### Finding the pressure that sets the lattice parameter a of CaZn2Sb2 (P-3m1)

The aim is to find the pressure at which CaZn2Sb2 (P-3m1) has a lattice parameter a of 4.293 Å within 0.006 Å, using PBEsol calculations in VASP 6.6.1. Runs are available only at 0, 1.5, 3 and 6 GPa.

We begin at 0 GPa and obtain 4.418 Å. The current value is too high, and pressure usually shortens the lattice parameters. This points to 1.5 GPa as the next setting. It gives 4.381 Å.

From the last two runs, a straight line places the target at roughly 5.1 GPa, so the nearest available setting, 6 GPa, is run next and gives 4.292 Å. This is within the tolerance, and the search ends.